# Using the share of La replaced by Y to bring the density of La2O3 (P-3m1) to a wanted value

For La2O3 (P-3m1), we look for the share of La replaced by Y at which the density comes to 6.579 g/cm³, allowing a deviation of 0.050 g/cm³. Each run uses r2SCAN in the unnamed code. Calculations are available only at the following settings: 0, 25, 50, 75 and 100 %.

The first run, at 100 %, gives 5.541 g/cm³.

Here the first result is too low, and it came from an extreme setting. That leaves settings on one side only. Taking 75 % next, we obtain 5.833 g/cm³.

The linear estimate from the last two runs is about 11 %. Taking the nearest setting, 0 %, we find 6.585 g/cm³.

We have reached the target of 6.579 g/cm³ within the tolerance, so we stop.